# Screening crystals of two elements for a target minimum direct gap

This search covers 15 crystals of two elements, and the aim is a minimum direct gap of 1.5 eV within 0.1 eV. Candidates are calculated one by one with TASK in VASP. All calculations start from structures previously relaxed with HSE06.

Already known for all candidates, the mean atomic mass is listed below.

```
candidate	structure	mean atomic mass (u)
SnO2	Pa-3	50.24
ZnO	rock salt	40.69
TiO2	I4_1/amd	26.62
SnO2	fluorite	50.24
Nb2O5	C2/m	37.97
HgTe	P3_221	164.09
InBr	Cmcm	97.36
TlCl	rock salt	119.91
SnO2	Fd-3m	50.24
HfSe2	Pca2_1	112.14
WO3	ReO3 type	57.96
CdP2	Pna2_1	58.12
BN	zinc blende	12.41
SiC	P6_3mc	20.05
InCl	Cmcm	75.13
```

In earlier results for crystals of two elements, the minimum direct gap is mostly smaller where the mean atomic mass is higher. This is used to choose the next candidate.

Starting with TiO2, the calculation gives 3.3 eV. Since the result is above the target, the next candidate has a higher mean atomic mass. The choice is CdP2 (58.12 u), which gives 2.4 eV. Drawing a straight line through the two latest results gives a mean atomic mass of about 89.62 u. Among the remaining crystals, InBr (97.36 u) is nearest, with a result of 2.9 eV. This does not follow the rule of thumb: InBr lies further from the target than before, so more than the mean atomic mass is involved. The search continues. With the result too high, TlCl is chosen for its higher mean atomic mass of 119.91 u. It yields 4.5 eV. Against the rule of thumb, TlCl takes the result further from the target. The mean atomic mass alone does not decide, and the search goes on. With the result too high, HgTe is chosen for its higher mean atomic mass of 164.09 u. It yields 1.5 eV. This crystal is the one the search was looking for, found after five runs.